Which of 12 crystals of four elements reaches a density of 5.2 g/cm³? A deviation of up to 0.2 g/cm³ is accepted. The candidates are calculated one after the other, using PBE in GPAW 26.7.0. Known mean atomic masses of the candidates:

```
candidate,mean atomic mass (u)
Ti2SnPbO6 (P4/mmm),52
Ca4Si6BC (R3),29
LuYBiAs (R3m),137
BaCuSnTe4 (I-4),119
Ca2GaCuSe4 (I-42m),66
Si5Ge5SnC (Pm),53
Mg2ZnSnO4 (P4/mmm),37
Ta2NbVSi4 (Pmmm),77
HfNb3Si3Ge (Pm),77
TiPbSeO2 (P4/mmm),73
Ni3RuSi2Ge2 (Pm),60
AlGaSbAs (P3m1),73
```

Guide for the search: earlier results for crystals of four elements. In these, the density is mostly higher where the mean atomic mass is higher. The search starts with Ta2NbVSi4. The calculated density is 8.4 g/cm³. Too high. The next pick is Ca4Si6BC, whose mean atomic mass is lower, at 29 u. It gives 2.7 g/cm³. The target should lie near a mean atomic mass of 50 u, by a straight line through the last two results. Ti2SnPbO6 has 52 u, the nearest value left. The calculation gives 6.9 g/cm³. A linear estimate from the last two results gives a mean atomic mass of about 43 u. The closest remaining candidate is Mg2ZnSnO4, with 37 u. Its result is 5.1 g/cm³. The tolerance is met. This crystal is the result of the search.